This workflow searches 10 crystals that contain aluminium for an effective hole mass of 0.269 mₑ, accepting results within 0.007 mₑ. Each candidate is calculated in turn with revPBE in GPAW 26.7.0. All structures were first relaxed with PBE and then used unchanged in the calculations.

For reference, the table below lists the minimum direct gap of every candidate, taken from earlier calculations.

\begin{tabular}{lrr}
\hline
candidate & structure & minimum direct gap (eV) \\
\hline
YAlIn2N4 & Cm & 1.014 \\
Al4GaAs2P3 & Imm2 & 1.530 \\
AlGaInP3 & P3m1 & 1.116 \\
AlGaIn2N4 & Cm & 0.773 \\
AlGa4P5 & Imm2 & 1.852 \\
AlB2SbP2 & P3m1 & 0.941 \\
Al5GaP6 & Cm & 2.096 \\
Al3GaB2As6 & Cm & 0.430 \\
Al4SbAs2P & P-42m & 0.682 \\
Al5InP6 & Cm & 1.963 \\
\hline
\end{tabular}

The choice of candidate is guided by earlier results for crystals that contain aluminium: in these, the minimum direct gap and effective hole mass mostly rise together, so a larger minimum direct gap points to a larger effective hole mass.

1. We begin with YAlIn2N4, which gives 1.458 mₑ.
2. The result lies above the target. We therefore move to a smaller minimum direct gap and try Al4SbAs2P (0.682 eV), which gives 0.230 mₑ.
3. Drawing a straight line through the two most recent results points to a minimum direct gap near 0.693 eV. We therefore try AlGaIn2N4 (0.773 eV) and obtain 0.272 mₑ.

As this falls within the tolerance, the search ends with this crystal after three runs.